We ask at which pressure the density of HfTa3Si4 (Pmm2) reaches 10.897 g/cm³, within 0.030 g/cm³. PBE calculations in VASP answer this. Calculations are available only at 0, 2.5, 5 and 7.5 GPa.

We start at 0 GPa. This gives 10.484 g/cm³. So far the value is too low. The next setting is 2.5 GPa, chosen because pressure raises the density. It gives 10.653 g/cm³. Drawing a straight line through the last two results points to about 6.1 GPa. At the nearest setting, 5 GPa, the result is 10.802 g/cm³. The last two runs suggest, by a straight line, about 6.6 GPa. The closest setting we can use is 7.5 GPa. It yields 10.951 g/cm³. Results for 5 GPa and 7.5 GPa enclose the target of 10.897 g/cm³. These settings are neighbours, and both miss the tolerance. The best result is 10.951 g/cm³, for 7.5 GPa. Interpolating linearly gives an estimate of about 6.6 GPa.